The aim is to identify the strain along [0001] under uniaxial stress for which the minimum direct gap of Al2AsP (P3m1) equals 1.80 eV to within 0.01 eV. This is addressed by calculations with VASP at the PBEsol level. Only the settings -3, -2, -1 and 0 % could be sampled in the runs.

The search is started at 0 %, which yields 1.87 eV. A value that was too high was obtained at the extreme setting used first, so that only one side of the range was left to be searched. The calculation with -1 % gave 1.80 eV. Since the deviation from 1.80 eV is within the tolerance, this setting was accepted and the search was terminated after two runs.